Here we search for the thickness of a film with (10-10) faces that gives CdSe (wurtzite) a minimum direct gap of 2.12 eV, within 0.04 eV. Each run is a calculation with HSE06@PBE in GPAW. Before these calculations, the crystal structures had been relaxed with a different method, PBEsol. One practical point before we go on: calculations can be done only at 3.7, 7.5, 11.2 and 14.9 Å.

We start at 11.2 Å and get 1.93 eV.

We are below the target, and one run is not enough to know the direction. So the next run is at 7.5 Å, and it gives 2.12 eV.

That is close enough to the target of 2.12 eV, so the search stops here after two runs.